We searched for the biaxial strain in the (001) plane that brought the in-plane stress of TiTaAl6 (Cmmm) to -5.45 GPa, within 1.00 GPa, using LDA calculations performed with GPAW. The grid of settings comprised -3, -1.5, +1.5 and +3 % only.

The initial setting was +3 %, giving 8.82 GPa. Because more stretching needs more tensile stress, and the result up to that point was too high, +1.5 % was chosen next. It gave 4.76 GPa. Since the previous step was in the correct direction but too small, a run at -1.5 %, further along, was carried out. It yielded -5.52 GPa. The value was within the tolerance, and the search was complete after three runs. Interpolation between the runs placed exactly -5.45 GPa at about -1.48 %.